The task is to find the thickness of a film with (11-20) faces at which AlGa3Sb2As2 (P3m1) has an ionisation energy of 4.96 eV, to within 0.02 eV, using calculations with PBE in Quantum ESPRESSO. The set of possible settings is fixed: runs can be made at 4.2, 6.3, 8.4 and 10.5 Å, but not at any other value.

As a starting point we take 4.2 Å, and the result is 5.29 eV.

Since the first run already sat at an end of the range and came out too high, the search can only move the other way. 8.4 Å gives 4.97 eV. This lies within the tolerance of the target, so the search ends here.